Among 11 crystals that contain sulfur, a crystal with a density of 4.27 g/cm³, within 0.10 g/cm³, is sought. Calculations with PBE in GPAW 26.7.0 are carried out for one candidate after another. The candidates are listed below together with their known mean atomic mass.

\begin{tabular}{lr}
\hline
candidate & mean atomic mass (u) \\
\hline
ZnGeS3 (R3c) & 47 \\
MgSnTeS (P4/mmm) & 76 \\
In4Se2SCl (Cm) & 86 \\
MgCdS2 (P4/mmm) & 50 \\
Zn6Hg2SeS7 (P3m1) & 69 \\
TaS (WC type) & 107 \\
BaPbSO2 (P4/mmm) & 82 \\
GaTlSeS (P4/mmm) & 96 \\
Mn2TeS (P-6m2) & 67 \\
HgPb2S3 (P-3m1) & 119 \\
KYSO (Pmm2) & 44 \\
\hline
\end{tabular}

The choice was guided by earlier results for crystals that contain sulfur, in which the density is mostly higher where the mean atomic mass is higher. HgPb2S3 is calculated first. A density of 7.85 g/cm³ is obtained. With the result too high, In4Se2SCl is taken next, as its mean atomic mass of 86 u is lower. It gives 4.88 g/cm³. Since the value is too high, a candidate with a lower mean atomic mass is chosen. BaPbSO2 (82 u) gives 6.61 g/cm³. The result for BaPbSO2 has moved away from the target, against the rule of thumb, so the mean atomic mass is not all that counts. The search is continued. A crystal with a lower mean atomic mass is required, as the last value is too high. MgCdS2, whose mean atomic mass is 50 u, yields 4.29 g/cm³. The target of 4.27 g/cm³ is matched within the tolerance by this crystal, and the search was closed after four runs.